## Screening crystals that contain strontium for a given maximum zone-centre phonon frequency without LO shift

Here we search 13 crystals that contain strontium for a maximum zone-centre phonon frequency without LO shift of 232.90 cm⁻¹ within 20.00 cm⁻¹. We run PET-OMat-S calculations in UPET 0.3.1, one candidate after the other. Before starting, it helps to look at what is already known. The mean nearest-neighbour distance of each candidate has been calculated before and is given below.

```
candidate   structure  mean nearest-neighbour distance (Å)
SrHfRu2Ge2     Pmn2_1                               2.6287
Sr3As2           R-3c                               3.0944
SrTiNi2As2        R3m                               2.4630
SrSi2Sn2        P-3m1                               2.8496
Sr2MnBiO6       Fm-3m                               2.1700
SrPtS2O          Cmcm                               2.4007
SrVSb2         I4/mmm                               2.9651
SrCoCO2        P4/mmm                               2.0752
SrMnO3       P6_3/mmc                               2.0924
Sr2ZnWO6        Fm-3m                               2.1400
Sr2TaFeO6      P4/mmm                               2.1258
Sr2MnOsO6      P4/mmm                               2.1237
SrHfSb2Te2       P4mm                               3.0864
```

Earlier results for crystals that contain strontium show that those with a larger mean nearest-neighbour distance mostly have a lower maximum zone-centre phonon frequency without LO shift. We use this to guide the choice.

Our first calculation is for Sr2TaFeO6, with a result of 749.05 cm⁻¹. Since we are above the target, we move to a larger mean nearest-neighbour distance. The candidate is SrHfSb2Te2 (3.0864 Å), and it gives 137.75 cm⁻¹. Fitting a straight line through the last two points, we aim for a mean nearest-neighbour distance of about 2.9369 Å. That leads us to SrVSb2 (2.9651 Å), which gives 234.93 cm⁻¹. That is within the tolerance, so this crystal is the one we wanted.